## Matching a target elastic constant C11 within a set of crystals of four elements

This page tracks a search through 11 crystals of four elements for an elastic constant C11 of 59.02 GPa within 9.00 GPa, with each candidate calculated separately in SevenNet at the SevenNet-l3i5 level.

For each candidate, the volume per atom is known from earlier work, and the table below summarises it.

\begin{tabular}{lrr}
\hline
candidate & structure & volume per atom (Å³) \\
\hline
Sc2ZnGeN4 & P-6m2 & 12.614 \\
Na3Ta2NbO9 & P-3m1 & 12.721 \\
KScSiO4 & P6\_3 & 17.516 \\
Al3GaIn4S12 & R3 & 20.260 \\
Zr2V2SiGe & P4mm & 16.793 \\
ScGaIn2O6 & P-6m2 & 12.630 \\
Ge2SnTeSe2 & P-3m1 & 25.962 \\
ZnHgTeSe & P3m1 & 30.068 \\
ZrTiNi2O6 & R3 & 11.046 \\
BaRu2SnO6 & P4/mmm & 12.887 \\
AlGa3Ag4O8 & R-3m & 12.248 \\
\hline
\end{tabular}

Among crystals of four elements, a larger volume per atom has mostly gone together with a lower elastic constant C11 in earlier results. We use this to choose the next candidate.

For Zr2V2SiGe, the first candidate, the calculation yields 175.89 GPa. That is too high, so a crystal with a larger volume per atom is next: Ge2SnTeSe2, whose volume per atom is 25.962 Å³. It gives 87.29 GPa. Drawing a straight line through the two latest results suggests a volume per atom of roughly 28.888 Å³. The closest remaining crystal is ZnHgTeSe, at 30.068 Å³, which yields 59.71 GPa. That matches the target of 59.02 GPa closely enough, and this crystal is the one the search was after.